**A search among films with (11-20) faces that contain oxygen for a target ionisation energy**

Which of 14 films with (11-20) faces that contain oxygen has an ionisation energy of 2.16 eV, within a tolerance of 0.20 eV? To answer this, the ionisation energy of individual candidates is calculated in turn with PBE in the unnamed plane-wave code. Earlier calculations provide the mean nearest-neighbour distance for every candidate. These values are collected below.

\begin{tabular}{lrrr}
\hline
candidate & crystal structure & film & mean nearest-neighbour distance (Å) \\
\hline
MgTiO3(11-20) & R-3 & 5.1 Å & 1.89 \\
RbScO2(11-20) & P6\_3/mmc & 6.6 Å & 2.20 \\
In2CO(11-20) & R3m & 7.4 Å & 2.15 \\
AlGaO3(11-20) & R-3 & 7.4 Å & 1.86 \\
BaSrO2(11-20) & R-3m & 5.7 Å & 2.55 \\
Mg3ZnO4(11-20) & R-3m & 7.6 Å & 2.05 \\
KSbO3(11-20) & R-3 & 8.2 Å & 2.11 \\
TiAlO3(11-20) & R-3 & 9.9 Å & 1.87 \\
KCaCO3F(11-20) & P-6m2 & 10.3 Å & 1.78 \\
ZnAlInO4(11-20) & R3m & 6.6 Å & 1.92 \\
RbLuSO(11-20) & R3m & 5.5 Å & 2.43 \\
MgZn2O3(11-20) & P3m1 & 9.8 Å & 1.94 \\
Cs2O(11-20) & R-3m & 6.4 Å & 2.65 \\
AlInO3(11-20) & R3m & 11.5 Å & 1.91 \\
\hline
\end{tabular}

For films with (11-20) faces that contain oxygen, previous results suggest that the mean nearest-neighbour distance and the ionisation energy tend to move in opposite directions: those with a larger mean nearest-neighbour distance mostly have a lower ionisation energy. This serves as a guide in the present search.

The search begins with MgTiO3(11-20), for which the calculation gives 6.79 eV.

The result is above the target, which points to a crystal with a larger mean nearest-neighbour distance. For Cs2O(11-20), with a mean nearest-neighbour distance of 2.65 Å, the value obtained is 2.26 eV.

For Cs2O(11-20), the result of 2.26 eV meets the target of 2.16 eV, so the search concludes after two runs.